### Finding a target density among crystals of two elements

Our goal is a density of 5.5 g/cm³, within 0.5 g/cm³, and the candidates are 9 crystals of two elements. Each is calculated separately with r2SCAN using the unnamed plane-wave code. The following table gives the known mean atomic mass of each candidate.

```
candidate  structure  mean atomic mass (u)
LiAg3       P6_3/mmc                  82.6
SiSn5          P-3m1                 103.6
IrRu           P-3m1                 146.6
InSi       rock salt                  71.5
W3Mo            R-3m                 161.9
Ga3Pt2         P-3m1                 119.9
ZrCl2       fluorite                  54.0
RbAu5         P6/mmm                 178.4
RhGe            Pnma                  87.8
```

For crystals of two elements, earlier results suggest that the mean atomic mass and the density tend to rise together: a higher mean atomic mass mostly comes with a higher density. This guides the choice of candidates. Taking Ga3Pt2 first, we obtain 12.2 g/cm³. That result is too high, so a crystal with a lower mean atomic mass comes next: ZrCl2, whose mean atomic mass is 54.0 u. It gives 4.3 g/cm³. From the last two points, a straight line reaches the target at a mean atomic mass of about 64.0 u. We therefore calculate InSi, whose mean atomic mass of 71.5 u is closest, and obtain 5.4 g/cm³. Because this result meets the target of 5.5 g/cm³ within the tolerance, this crystal is the one the search was after.